### Biaxial strain in the (0001) plane as a means of setting the in-plane stress of TiFe2BiO6 (R3)

At what biaxial strain in the (0001) plane does the in-plane stress of TiFe2BiO6 (R3) reach 3.6 GPa, within 0.5 GPa? We answer this with PBEsol calculations in VASP. Runs are limited to -2, -1, +1 and +2 %, and no intermediate settings are available.

Starting at +2 %, we obtain 5.0 GPa.

Physically, more stretching needs more tensile stress. As the value so far is too high, the next run was made with +1 %, which yields 2.5 GPa.

The target of 3.6 GPa falls between the results obtained for +1 % and +2 %, two adjacent settings, and both miss it by more than the tolerance. The search therefore ends with +1 % as the closest setting, at 2.5 GPa. A straight line through the two results reaches the target near +1.4 %.